Tuning the transverse strain of Pt (hcp) by adjusting the strain along [0001] under uniaxial stress

Which strain along [0001] under uniaxial stress gives Pt (hcp) a transverse strain of 0.240 %, within 0.040 %? To find out, we ran PBE calculations in CP2K 2026.2 at several settings. The available settings for this search are -1.5, -0.75, +0.75 and +1.5 %, so the answer has to be taken from these alone.

Starting at +0.75 %, we obtain −0.199 %.

Because a crystal that is stretched in one direction usually shrinks across it, a result that is too low tells us which side of the range to try next. We therefore choose −0.75 % and obtain 0.217 %.

This lies within the tolerance, which completes the search.